Selecting a crystal from films with (111) faces by its surface energy

Which of 14 films with (111) faces has a surface energy of 1.723 J/m², within 0.060 J/m²? We calculate the surface energy one candidate at a time with CHGNet 0.3.0 in the chgnet package. The table below gives the mean nearest-neighbour distance of each candidate, taken from earlier calculations.

```
candidate,crystal structure,film,mean nearest-neighbour distance (Å)
Ni(111),fcc,10.0 Å,2.46
Fe(111),bcc,7.3 Å,2.38
Sn(111),fcc,8.2 Å,3.30
FePd3(111),Cu3Au type,8.8 Å,2.61
Ru(111),fcc,15.2 Å,2.64
VPt3(111),Cu3Au type,4.5 Å,2.57
Au(111),fcc,7.2 Å,2.88
W(111),bcc,4.6 Å,2.59
Pd3Sn(111),Cu3Au type,9.2 Å,2.78
Ni3Pd(111),Cu3Au type,6.3 Å,2.52
Co(111),fcc,4.0 Å,2.40
Tb3Al(111),Cu3Au type,5.5 Å,3.17
YSn3(111),Cu3Au type,5.4 Å,3.19
Cu2O(111),Pn-3m,9.9 Å,1.84
```

Previous results for films with (111) faces suggest that their surface energy mostly falls as the mean nearest-neighbour distance rises, being lower where the mean nearest-neighbour distance is larger. This relation guided which candidates were tried.

For the first candidate, Au(111), the calculation gives 0.358 J/m². Since the result lies below the target, we turn to a crystal with a smaller mean nearest-neighbour distance, namely Fe(111) (2.38 Å), which yields 1.733 J/m². Its value matches the target of 1.723 J/m² within the tolerance, so this crystal is the one the search was looking for.